## Determination of the biaxial strain in the (001) plane at which Co3NiRuSi10 (Imm2) attains a prescribed mean nearest-neighbour distance

Calculations with r2SCAN, performed with VASP 6.6.1, are used to establish at which biaxial strain in the (001) plane the mean nearest-neighbour distance of Co3NiRuSi10 (Imm2) comes to 2.310 Å within 0.001 Å. The settings open to calculation are restricted to 0, +1, +2 and +3 %.

The search is begun at 0 %, where 2.305 Å is obtained.

The value obtained so far is too low. Since stretching a crystal usually moves its atoms apart, the next run is made at +1 %, which gives 2.311 Å.

Since this falls within the tolerance, the search is complete, two runs having been made.